The task is to find which of 12 gallium-doped crystals has a maximum gap near the Fermi level of 1.539 eV, within 0.200 eV. The maximum gap near the Fermi level is calculated for one candidate at a time with r2SCAN in the unnamed plane-wave code.

Values of the change in volume per atom, known from earlier calculations, are available for every candidate:

```json
[
  {"candidate": "HfSn3SeS7", "crystal structure": "R3m", "defect": "Ga-doped, cell of 48 atoms", "change in volume (%)": -1.041},
  {"candidate": "SiGe3", "crystal structure": "P-4m2", "defect": "Ga-doped, cell of 64 atoms", "change in volume (%)": 0.226},
  {"candidate": "SrCd2AsP", "crystal structure": "P4mm", "defect": "Ga-doped, cell of 30 atoms", "change in volume (%)": -0.603},
  {"candidate": "Mg2Zn2SiGeS8", "crystal structure": "C2/m", "defect": "Ga-doped, cell of 56 atoms", "change in volume (%)": -0.103},
  {"candidate": "ZnAg2SiTe4", "crystal structure": "I-4", "defect": "Ga-doped, cell of 40 atoms", "change in volume (%)": 0.136},
  {"candidate": "ZnGeP2", "crystal structure": "I-42d", "defect": "Ga-doped, cell of 40 atoms", "change in volume (%)": 0.263},
  {"candidate": "CN", "crystal structure": "Pnnm", "defect": "Ga-doped, cell of 64 atoms", "change in volume (%)": 3.444},
  {"candidate": "ZrSiO4", "crystal structure": "I4_1/a", "defect": "Ga-doped, cell of 60 atoms", "change in volume (%)": 1.048},
  {"candidate": "MgHg3Te4", "crystal structure": "I-42m", "defect": "Ga-doped, cell of 32 atoms", "change in volume (%)": -0.018},
  {"candidate": "AlBiO3", "crystal structure": "R3c", "defect": "Ga-doped, cell of 40 atoms", "change in volume (%)": 1.107},
  {"candidate": "Al6Ge5", "crystal structure": "R-3c", "defect": "Ga-doped, cell of 66 atoms", "change in volume (%)": -0.007},
  {"candidate": "Si3GeO8", "crystal structure": "P2/m", "defect": "Ga-doped, cell of 48 atoms", "change in volume (%)": 1.717}
]
```

Among gallium-doped crystals, a larger change in volume per atom mostly goes with a larger maximum gap near the Fermi level, according to earlier results. This guides the choice of candidates.

For Ga-doped Mg2Zn2SiGeS8, the first candidate, the result is 0.436 eV. The result lies below the target. Next is Ga-doped ZnGeP2, whose change in volume per atom of 0.263 % is larger, and the calculation gives 1.417 eV. With this value inside the tolerance, the crystal is the one sought, and the workflow finishes after two runs.